At which biaxial strain in the (001) plane does the volume per atom of GaMo3 (Pm-3n) hit 15.58 Å³, within 0.05 Å³? We find out by running PET-MAD-S 1.6 calculations in UPET 0.3.1. Keep in mind that the calculations can only be done at -2, -1, 0, +1 and +2 %.

We start at +1 % and get 15.36 Å³. So far the result is too low. We know that stretching a crystal usually gives it more volume, so that points to +2 % as the next setting. It gives 15.59 Å³. That is inside the tolerance, so the search stops here after two runs. Interpolated between runs, the setting for exactly 15.58 Å³ comes to about +1.96 %.